Biaxial strain in the (010) plane and the minimum direct gap of HfO2 (Pca2_1)

Calculations with HSE06@PBE in GPAW 26.7.0 were used to find at which biaxial strain in the (010) plane the minimum direct gap of HfO2 (Pca2_1) came to 6.51 eV, within 0.01 eV. Before these calculations, all structures were relaxed with PBEsol. No runs were possible at settings other than 0, +0.8, +1.6 and +2.4 %.

At 0 %, the first result was 6.57 eV. Because the first run had already used an extreme setting and its value was too high, the search could only move in one direction. The next run used +1.6 %, which gave 6.46 eV. The straight line through the two latest points met the target at about +0.87 %. At +0.8 %, the nearest available setting, the result was 6.51 eV. This met the target within the tolerance. In all, three runs were made.